Using revPBE in SIESTA 5.4.2, we calculate the effective electron mass of one candidate at a time, looking among 9 crystals that contain arsenic for one that gives 0.04 mₑ within 0.01 mₑ. The table below lists the minimum direct gap of each candidate, taken from earlier calculations.

```
candidate          minimum direct gap (eV)
Ga2InAsP2 (Imm2)                      0.42
Al3As2P (P3m1)                        2.05
Al5Sb3As2 (I-4m2)                     1.11
AlGa5As6 (Cm)                         0.31
Al2SbAs (P-4m2)                       0.79
Al3Sb2As (Imm2)                       1.10
AlGa2AsP2 (Imm2)                      1.42
Al3SbAs2 (Imm2)                       1.24
LaCuAsCl (R3m)                        2.02
```

A useful pattern from earlier results: among crystals that contain arsenic, a larger minimum direct gap mostly comes with a larger effective electron mass. We will use this as a guide.

1. We start with Al2SbAs. The calculation gives 0.11 mₑ.
2. The result is above the target. Following the rule of thumb, we move to a smaller minimum direct gap and choose Ga2InAsP2 (0.42 eV), which gives 0.04 mₑ.

This is within the tolerance of the target, so this crystal is the one we were looking for.